Target: a density of 4.09 g/cm³, with a tolerance of 0.20 g/cm³. Candidates: 12 crystals that contain silicon. Each is calculated in turn with AM05 in SIESTA. Below, each candidate appears with its mean atomic mass, which is already known.

| candidate | structure | mean atomic mass (u) |
|---|---|---|
| SiSn3 | I-42d | 96 |
| GaSi | I-4m2 | 49 |
| ZrVW2Si4 | Pm | 78 |
| Si3N4 | Fd-3m | 20 |
| Zr2TiMoSi8 | P2 | 46 |
| Y4Al2Si4SnPb | P-1 | 71 |
| Y2CdSiO6 | R-3 | 41 |
| Pt2Si | P-62m | 139 |
| Si2Ge3Sn | I-4m2 | 65 |
| VSiGe | Fdd2 | 51 |
| TiCoNiSi6 | P3m1 | 37 |
| HfSiO4 | Cmmm | 45 |

The choice is guided by earlier results for crystals that contain silicon, where a higher mean atomic mass mostly went along with a higher density.

We start with Zr2TiMoSi8. Its density comes out as 5.17 g/cm³.

The last value is too high. A lower mean atomic mass points to TiCoNiSi6, at 37 u, which gives 4.44 g/cm³.

The value is above the target. A lower mean atomic mass is therefore sought, and Si3N4 (20 u) is calculated next, giving 3.99 g/cm³.

The result is close enough to 4.09 g/cm³, so we have found the crystal we were after.